**Selection among tin vacancies by defect formation energy**

Target: defect formation energy = 1.82 eV ± 0.40 eV. Candidates: 9 tin vacancies. Method: PBE in Quantum ESPRESSO, one candidate per run.

Earlier calculations give the following values of outward shift of the neighbours for the candidates.

| candidate | crystal structure | defect | mean outward shift of neighbours (Å) |
|---|---|---|---|
| SnO2 | P4_2/mnm | Sn vacancy, cell of 23 atoms | 0.1 |
| LiScSn | half-Heusler | Sn vacancy, cell of 23 atoms | −0.3 |
| SiGe4Sn3 | P3m1 | Sn vacancy (site 1 of 3), cell of 31 atoms | −0.6 |
| ZrTiPt2Sn2 | R3m | Sn vacancy (4-fold site), cell of 23 atoms | 0.0 |
| SiSn | R3m | Sn vacancy (next to 1 Si and 3 Sn), cell of 31 atoms | −0.5 |
| Rb2Sn2O3 | R-3m | Sn vacancy, cell of 27 atoms | 0.3 |
| Si3GeSn2N8 | Pm | Sn vacancy (site 2 of 2), cell of 27 atoms | 0.1 |
| GeSn3O8 | Cmmm | Sn vacancy (site 2 of 2), cell of 23 atoms | 0.1 |
| SiSn7 | P-43m | Sn vacancy (next to 1 Si and 3 Sn), cell of 31 atoms | −0.6 |

Rule from earlier results, limited to tin vacancies: a larger outward shift of the neighbours mostly goes with a higher defect formation energy. This rule guides the choice.

The first run, on the Sn vacancy in Rb2Sn2O3, yields 3.62 eV. The value is above the target, which calls for a smaller outward shift of the neighbours. The Sn vacancy in SnO2, at 0.1 Å, gives 11.58 eV. Deviation: the result for the Sn vacancy in SnO2 lies further from the target, although its outward shift of the neighbours suggested otherwise. The outward shift of the neighbours is not decisive by itself. The search is continued. Since the value lies above the target, the Sn vacancy in SiGe4Sn3 is chosen for its smaller outward shift of the neighbours of −0.6 Å. It yields 1.59 eV. The tolerance is met, and this crystal is the one looked for. The search took three runs.